## Tuning the uniaxial stress of MgF2 (rutile) by strain along [001] under uniaxial stress

This page records a search for the strain along [001] under uniaxial stress that brings the uniaxial stress of MgF2 (rutile) to −1.55 GPa (tolerance 0.30 GPa), using PBEsol+D3 as implemented in SIESTA. Only the following settings can be computed: -2, -1, +1 and +2 %.

A first calculation at −2 % gives a value of −3.09 GPa. So far the value is too low. It is known that more stretching needs more tensile stress. The search therefore continues with −1 %, and the result is −1.38 GPa. As this lies within the tolerance around the target value, −1.55 GPa, the search stops here after two runs.